Finding the strain along [010] under uniaxial stress that gives Zr3Hf3N4O6 (Cm) a target minimum direct gap

For Zr3Hf3N4O6 (Cm), the strain along [010] under uniaxial stress is varied until the minimum direct gap comes to 3.43 eV within 0.01 eV. Runs use VASP 6.6.1 with r2SCAN. The available settings are 0, +1, +2 and +3 %. Runs at other settings are not possible.

Starting at 0 %, the result is 3.45 eV. The first run was made at an end of the range, and its value exceeds the target. This leaves settings on one side only, and +1 %, run next, gives 3.43 eV. This is within the tolerance, so the search ends.